Goal: a density of 5.315 g/cm³ (within 0.010 g/cm³) for Sn (diamond), to be reached by adjusting the biaxial strain in the (111) plane. All runs used PBE in GPAW. The runs were limited to -1.2, 0, +1.2 and +2.4 %. No other settings were possible.

The series began at -1.2 %, with a result of 5.485 g/cm³. The value so far was too high. Since stretching a crystal usually lowers its density, the next run used 0 %, on the side this pointed to, and gave 5.397 g/cm³.

The last two results, joined by a straight line, put the target near +1.1 %. The next run was at +1.2 %, the closest available, and gave 5.313 g/cm³. This result was close enough to the target of 5.315 g/cm³, within the tolerance, and the search was finished.